To identify which of 12 films that contain mercury had an electron affinity of 3.9 eV within 0.1 eV, the candidates were calculated individually with r2SCAN in VASP 6.6.1. The atomic positions and cell shapes were taken from an earlier relaxation with PBEsol. The following table records the band gap of the candidates, taken from calculations made earlier.

```
candidate           crystal structure                     film  band gap (eV)
CdHgSeS(11-20)                    R3m                    8.5 Å            1.4
Hg5Se4S(11-20)                    R3m                    6.5 Å            1.0
HgGeSb2(11-20)                    R3m                    4.5 Å            0.6
Zn2CdHgS4(010)                     Cm                    3.9 Å            2.8
MgZnHg3Te5(100)                  Imm2                    4.5 Å            1.8
Mg2ZnHg2Te5(010)                   Cm                    9.0 Å            1.8
Cd3HgGe4N8(010)                     –  14 Å, Hg at the surface            1.3
Hg5Ge3Pb2S5(11-20)                  –   9 Å, Pb at the surface            0.8
MgHgTeSe(11-20)                   R3m                    6.7 Å            1.7
MgHg2Te2S(100)                   Imm2                    8.9 Å            0.9
Mg2HgSi3N6(110)                     –  10 Å, Hg at the surface            2.5
CdHg2Te2Se(010)                     –  14 Å, Se at the surface            0.7
```

Earlier results for films that contain mercury showed that those with a larger band gap mostly had a smaller electron affinity, and this guided the choice of candidates.

The first calculation, for Mg2ZnHg2Te5(010), yielded 3.7 eV.

The value lay below the target, so the search moved to a smaller band gap. For MgHgTeSe(11-20), with 1.7 eV, the calculation gave 3.9 eV.

The value agreed with the target of 3.9 eV, so this crystal was taken as the one sought.